## Finding the biaxial strain in its plane that gives As2Se3 (single layer) a chosen electron affinity

For As2Se3 (single layer), the electron affinity should reach 4.55 eV, within 0.02 eV. The task is to find the biaxial strain in its plane at which this happens. Each run is a rev-vdW-DF2 calculation in VASP 6.6.1. A relaxation with r2SCAN was done first. The calculations here use the resulting structures. Results can be computed for -1.2, 0, +1.2 and +2.4 %, but not for any other setting.

I started at 0 %. This gives 4.62 eV.

This value is too high. One run does not show which way to go. So a second run is made at −1.2 %. It gives 4.50 eV.

The target of 4.55 eV cannot be met with the available settings. It lies between the results of the neighbours −1.2 % and 0 %. Both results are outside the tolerance. The nearest is −1.2 %, at 4.50 eV. The target would be reached at about −0.7 % on a straight line between them.